Among 10 films with (100) faces that contain germanium, we look for an ionisation energy of 5.136 eV, to within 0.100 eV, running LDA in VASP 6.6.1 for one candidate after another. Relaxation of the structures had been done with PBEsol ahead of these runs. Each candidate's band gap, known from earlier calculations, is shown in the table.

| candidate | crystal structure | film | band gap (eV) |
|---|---|---|---|
| MgGeO3(100) | Pnma | 10.3 Å | 2.1 |
| Si5Ge(100) | Imm2 | 3.9 Å, H-capped | 2.0 |
| GeSn2C(100) | Pmn2_1 | 7.8 Å | 0.3 |
| GeSn(100) | Pmma | 8.6 Å, H-capped | 0.6 |
| SiGeN2O(100) | P2_1 | 19.2 Å | 2.9 |
| GeO2(100) | rutile | 11.1 Å | 2.0 |
| Sc2GeTe2Se2(100) | Imm2 | 8.4 Å | 0.4 |
| Si2GeC(100) | Pmn2_1 | 9.7 Å | 0.3 |
| Si3GeC2(100) | Imm2 | 9.6 Å | 0.6 |
| GeSnO4(100) | – | 10 Å, O at the surface | 0.6 |

Earlier results for films with (100) faces that contain germanium show that those with a larger band gap mostly have a higher ionisation energy. This guides the choice.

1. The first candidate is MgGeO3(100), and its ionisation energy comes out as 6.686 eV.
2. Since the result exceeds the target, GeSn(100) follows, with a smaller band gap of 0.6 eV, and yields 4.559 eV.
3. Below target, so the search moves to a larger band gap: Si5Ge(100) at 2.0 eV gives 5.192 eV.

That matches the target of 5.136 eV, so this is the crystal the search was looking for. Total: three runs.